For NaLaHf2O6 (Amm2), what pressure gives a minimum direct gap of 3.83 eV within 0.01 eV? Calculations with PBEsol, done in SIESTA 5.4.2, will tell us. The structures themselves come from an earlier relaxation with PBE, not from the method used for the properties. Runs were not possible at arbitrary settings. We could use 0, 2, 4 and 6 GPa and no others.

Our first calculation is at 0 GPa. The result is 3.91 eV. We started at the edge of the range of settings. That result was too high, which left only the settings on one side as candidates. Of these, 2 GPa came next, with a result of 3.87 eV. Drawing a straight line through the last two results, we expect the target near 4.0 GPa. We take the closest setting we can, 4 GPa, and get 3.83 eV. The value is within the tolerance, which completes the search after three runs.